## Which pressure gives ZrNbGe2O8 (P-4m2) the wanted lattice parameter c

The question was at which pressure the lattice parameter c of ZrNbGe2O8 (P-4m2) reached 10.49 Å, within 0.01 Å. We answered it with PBEsol calculations in VASP 6.6.1. We could run the calculations at 0, 1.5, 3, 4.5 and 6 GPa and at no other settings.

A first run at 0 GPa came out at 10.54 Å.

We had a value that was too high. The physics was clear: pressure usually shortens the lattice parameters. So 1.5 GPa came next. Its result was 10.49 Å.

That fell within the tolerance. No further run was needed.